### Thickness of a film with (110) faces as a handle on the surface energy of SrTe (rock salt)

The question is at which thickness of a film with (110) faces the surface energy of SrTe (rock salt) reaches 0.622 J/m², within 0.005 J/m². I answered it with PBEsol calculations in VASP. We can only run at 4.7, 9.4, 14 and 18.7 Å, which means the closest match among those is the best we can report.

The first run, at 4.7 Å, gives 0.539 J/m². That first value was too low, and because it came from the setting at the edge of the range, there's just one direction left to try. 14 Å came next and gave 0.639 J/m². The target lies between the results at 4.7 Å and 14 Å, so the next run is at 9.4 Å, in between. It gives 0.624 J/m². This one is inside the tolerance, which ends the search.